Question: which of the 14 crystals that contain tin reaches a maximum zone-centre phonon frequency without LO shift of 444 cm⁻¹, within 10 cm⁻¹? It is answered by calculating one candidate at a time with PBE+D3(BJ) in VASP.

From earlier calculations, the candidates have the mean nearest-neighbour distances shown in the table.

```
candidate            mean nearest-neighbour distance (Å)
SnS2 (Fd-3m)                                      2.5799
CaSnO2 (P4mm)                                     2.2157
HfSnSe2S2 (P3m1)                                  2.6085
CdSnS2 (R3m)                                      2.5467
HfSnS4 (P2/m)                                     2.5472
ZnSnTe2 (R3m)                                     2.7059
TiSnS4 (P-3m1)                                    2.4975
GeSnSe2S2 (P2/m)                                  2.5221
MoSnSe4 (P-6m2)                                   2.6428
CuSnO2 (I4mm)                                     2.0576
SnBi2Sb2Te7 (P-3m1)                               3.0740
SnS2 (CdI2 type)                                  2.5823
Pt2SnS6 (P-31m)                                   2.4146
Mo3SnS8 (P-6m2)                                   2.4468
```

Since earlier results for crystals that contain tin mostly pair a larger mean nearest-neighbour distance with a lower maximum zone-centre phonon frequency without LO shift, this trend directs the search. Starting with SnS2 (Fd-3m), the result is 316 cm⁻¹. To bring the value up, CaSnO2 is taken next, since its mean nearest-neighbour distance is smaller (2.2157 Å). The result is 451 cm⁻¹. That matches the target of 444 cm⁻¹, and the search stops after two runs.